**Tuning the minimum direct gap of W3MoSe8 (P-6m2) through the strain along [11-20] under uniaxial stress**

The question is at what strain along [11-20] under uniaxial stress the minimum direct gap of W3MoSe8 (P-6m2) equals 1.16 eV, give or take 0.01 eV. Each run is an LDA calculation in GPAW. All structures had been relaxed with rev-vdW-DF2 before these calculations. The available settings are 0, +1, +2 and +3 %, and no others.

A first run at +1 % comes out at 1.20 eV. The value is above the target. To see which way the setting acts, we try +2 % and get 1.16 eV. Good enough. The search is finished.